The task is to find, among 11 crystals that contain oxygen, one whose effective electron mass equals 0.50 mₑ within 0.03 mₑ. Each candidate is calculated in turn with FLEUR MaX-R8.1 at the PBEsol level. All crystal structures had first been relaxed with PBE before the values were calculated. Earlier calculations have given the band gap for every candidate. These values are collected below.

| candidate | structure | band gap (eV) |
|---|---|---|
| Mg4ZnO5 | I4/m | 3.072 |
| CaHfO3 | cubic perovskite | 3.618 |
| LaAlO3 | cubic perovskite | 3.385 |
| LaScAl2O6 | R32 | 3.740 |
| LaLuO3 | P3m1 | 3.999 |
| ScInO3 | P6_3/mmc | 2.114 |
| KNaO | half-Heusler | 1.632 |
| MgIn4CdO8 | F-43m | 1.228 |
| SrHfO3 | cubic perovskite | 3.673 |
| Ba2TiPbO6 | Fm-3m | 1.277 |
| NaLuO2 | R-3m | 3.457 |

The choice is guided by earlier results for crystals that contain oxygen, in which the effective electron mass is mostly larger where the band gap is larger.

1. For KNaO, the first candidate, an effective electron mass of 0.35 mₑ is calculated.
2. As the value lies below the target, Mg4ZnO5 is selected, having a larger band gap of 3.072 eV. It gives 0.31 mₑ.
3. The result for Mg4ZnO5 moved away from the target, contrary to the rule of thumb, so the band gap is evidently not the only factor. The search is continued. Since the result is too low, a larger band gap is required. The candidate NaLuO2 (3.457 eV) gives 0.36 mₑ.
4. The value falls short of the target. Next, LaScAl2O6 is chosen for its larger band gap (3.740 eV), and 2.09 mₑ is obtained.
5. As the value lies above the target, CaHfO3 is selected, having a smaller band gap of 3.618 eV. It gives 0.50 mₑ.

The search is ended here, since this crystal is the one sought. It was found after five runs.